For PtSn3S8 (R-3m), I searched for the share of S replaced by Se that brings the Debye temperature to 191.7 K ± 3.0 K. All runs used PET-OMat-S in UPET. My runs are restricted to a fixed set of settings, namely 25, 50, 87.5 and 100 %.

Starting point: 50 %, result 232.0 K. The value is above the target. To find the direction, I tried 87.5 %, which gave 202.4 K. The last step went the right way but not far enough, so I ran 100 % next. It gave 193.4 K. The result lies within the tolerance of the target, so no further runs are needed.